# Target band gap among crystals of four elements

Task: find which of 8 crystals of four elements has a band gap of 5.54 eV, within 0.10 eV. The band gap is calculated for one candidate at a time with HSE06 in VASP 6.6.1. Before these calculations, each structure was relaxed with PBEsol. The mean atomic mass of each candidate is already known:

```
candidate    structure  mean atomic mass (u)
Ga3AsPN           P3m1                 54.85
MgCoAsCl          P3m1                 48.40
CsRbSnI6         I-4m2                122.05
Zn2Al3GaO8        R-3m                 29.24
SiGeSn2O8         Imm2                 38.84
Al4In2As3P3       P3m1                 54.60
GePbSeS            R3m                 97.72
HfTiSi2O8         Imm2                 34.21
```

Among crystals of four elements, earlier results show that a higher mean atomic mass mostly goes with a smaller band gap. This guides the choice of candidates.

Run 1: HfTiSi2O8, giving 3.65 eV.

The result lies below the target, so the search moves to a lower mean atomic mass. Zn2Al3GaO8, at 29.24 u, gives 5.48 eV.

This is the crystal being looked for. The search ends after two runs.